The aim is to locate the biaxial strain in its plane for which the band gap of WMoO6 (single layer) comes to 1.363 eV within 0.020 eV, using revTPSS in VASP. Before these calculations, all structures had been relaxed with PBEsol. The calculations can only be done at -1.5, -0.75, 0, +0.75 and +1.5 %, not at values in between.

At 0 %, the first result is 1.251 eV. The result lies below the target, and a second run at −0.75 % is needed to see which way the value moves. It comes out at 1.127 eV. From a straight line through the last two runs, the target should be met at around +0.68 %. The closest setting is +0.75 %, and it gives 1.375 eV. That falls within the tolerance, so no further runs are needed.